In this protocol the formation energy of 10 crystals of four elements is calculated one crystal after the other with r2SCAN in VASP 6.6.1 until one of them reaches -2.296 eV/atom within 0.100 eV/atom. Values of the volume per atom from earlier calculations are available for all candidates and are listed below.

| candidate | structure | volume per atom (Å³) |
|---|---|---|
| ZrSn2Pb3O9 | P4/mmm | 13.87 |
| Ba3CaTa2O9 | P6_3/mmc | 15.64 |
| Na2TaNbO6 | P4mm | 12.38 |
| SrCaSn2Se6 | Fm-3m | 29.09 |
| YScTa2O8 | P2 | 12.24 |
| Zr2HfTiO8 | P2 | 13.50 |
| Ba2ZrTaO6 | P4/mmm | 14.31 |
| ZnInPTe | R3m | 27.07 |
| HfRuWC | P-6m2 | 13.78 |
| PdPtTe2S2 | P2/m | 22.55 |

Earlier results for crystals of four elements show that those with a larger volume per atom mostly also have a higher formation energy, and this guides the choice of the next candidate.

For Ba2ZrTaO6, with which the search opens, the result is -3.404 eV/atom.

Since the result lies below the target, we turn to a crystal with a larger volume per atom, namely Ba3CaTa2O9 at 15.64 Å³. It gives -3.344 eV/atom.

To raise the value toward the target, a crystal with a larger volume per atom is chosen next: PdPtTe2S2, at 22.55 Å³, which gives -0.365 eV/atom.

The search ends here without a match. Judging from the results so far and the rule that guided the selection, the sought crystal should have a volume per atom between 15.64 Å³ and 22.55 Å³, yet none of the untried candidates falls within that interval. The closest result was that of Ba3CaTa2O9, with -3.344 eV/atom.